# Step by step: choosing the biaxial strain in the (100) plane for a wanted density in SiSn (Pmma)

Using PBEsol in VASP 6.6.1, we will search for the biaxial strain in the (100) plane at which the density of SiSn (Pmma) comes to 4.72 g/cm³, allowing a deviation of 0.01 g/cm³. Before you choose, check which settings are available. The calculations exist only for -3.6, -2.4, -1.2 and 0 %.

To begin, a run at 0 % yields 4.57 g/cm³.

So far the value is too low. Since stretching a crystal usually lowers its density, the next setting should lie on the side this points to, so we try -2.4 %. It gives 4.72 g/cm³.

This result is close enough to the target of 4.72 g/cm³, and the search stops here after two runs.